**Finding a crystal with a set maximum zone-centre phonon frequency without LO shift among crystals of space group R-3m**

Which of 12 crystals of space group R-3m reaches a maximum zone-centre phonon frequency without LO shift of 150.7 cm⁻¹, within 20.0 cm⁻¹? We answer this with SevenNet-0 in SevenNet, calculating one candidate at a time. Each candidate already has a volume per atom from earlier calculations. The table collects these values.

```
candidate     volume per atom (Å³)
Ba4CdHgSn2                    38.4
NaAg4Sn2                      22.0
CuSbSe2                       21.8
ScZn2Al3O8                    10.3
CuAsF4                        12.5
Co2Ni2RuSi10                  13.5
BaReF6                        15.5
InHg                          27.4
GaInN2                        11.6
AlAu                          17.5
Hf3WC4                        12.0
LiScF4                        11.5
```

The search draws on a trend from earlier results: crystals of space group R-3m with a larger volume per atom mostly have a lower maximum zone-centre phonon frequency without LO shift.

For InHg, the first candidate, the calculation yields 67.6 cm⁻¹. To raise the value, the next candidate is NaAg4Sn2, with a smaller volume per atom of 22.0 Å³. It gives 169.0 cm⁻¹. This crystal meets the target, and the search ends.